This search goes through 15 crystals of three elements one at a time, calculating the minimum direct gap with r2SCANh in VASP, until one reaches 2.68 eV within 0.10 eV. All structures were relaxed with PBEsol before these calculations.

The mean atomic mass is already known for each candidate:

| candidate | structure | mean atomic mass (u) |
|---|---|---|
| LiSb3O8 | P2_1/c | 41.7 |
| SrTeO3 | P2_1/m | 52.6 |
| BaHgO2 | R-3m | 92.5 |
| HfTiO4 | P-42_1m | 48.4 |
| BaZrO3 | cubic perovskite | 55.3 |
| LiVF3 | R-3 | 23.0 |
| Cu2AuI3 | P3m1 | 117.5 |
| VTl3Se4 | I-43m | 122.5 |
| BiFeO3 | R3c | 62.6 |
| Li3VO4 | Pmn2_1 | 17.0 |
| AlIn4As5 | Cm | 86.1 |
| Al2InN3 | P3m1 | 35.1 |
| ScTaO4 | P2/c | 48.3 |
| TaSbO5 | Pmc2_1 | 54.7 |
| Ga2InN3 | R3 | 49.4 |

Among earlier results for crystals of three elements, those with a higher mean atomic mass mostly have a smaller minimum direct gap, which guides the choice here. For Ga2InN3, the first candidate, the minimum direct gap is 1.91 eV. Since the value falls short, we chose LiVF3, with a lower mean atomic mass of 23.0 u, and obtained 4.56 eV. The last two results, taken on a straight line, point to a mean atomic mass near 41.7 u. Next is LiSb3O8, closest at 41.7 u. It gives 2.59 eV. So this is the one, and the search is complete after three runs.